**Finding the pressure that gives YSc2InO6 (R32) its wanted volume per atom**

The task: find the pressure that gives YSc2InO6 (R32) a volume per atom of 12.256 Å³, within 0.050 Å³. We use PBEsol in GPAW 26.7.0. Only the settings 0, 4, 8 and 16 GPa are available for a run, and the search stays within them.

We start at 16 GPa and obtain 11.205 Å³.

So far the value is too low. We know that pressure lowers the volume per atom. This points to 4 GPa as the next setting, and it yields 11.923 Å³.

Drawing a straight line through the last two results, we expect the target at about -1.6 GPa. The closest setting we can use is 0 GPa, which yields 12.222 Å³.

That is close enough to the target of 12.256 Å³, and the search ends here.

The next table sums up the runs in the order in which the text describes them.

```
pressure (GPa),volume per atom (Å³)
16,11.205
4,11.923
0,12.222
```